For KSrHfBiO6 (F-43m), the aim is to locate the biaxial strain in the (001) plane at which the density equals 7.042 g/cm³ within 0.010 g/cm³. The runs below were done with PET-OMAD-S in UPET 0.3.1. Calculations for this entry are available only at 0, +0.75, +1.5 and +2.25 %.

At +2.25 %, the starting point, the calculation yields 6.960 g/cm³. So far the result is too low. It is known that stretching a crystal usually lowers its density, so +0.75 % is the natural next step, and it gives 7.129 g/cm³. A straight line through the last two runs reaches the target at about +1.52 %. The nearest available setting is +1.5 %, which gives 7.044 g/cm³. The result lies within the allowed deviation from the target, so the search ends after three runs.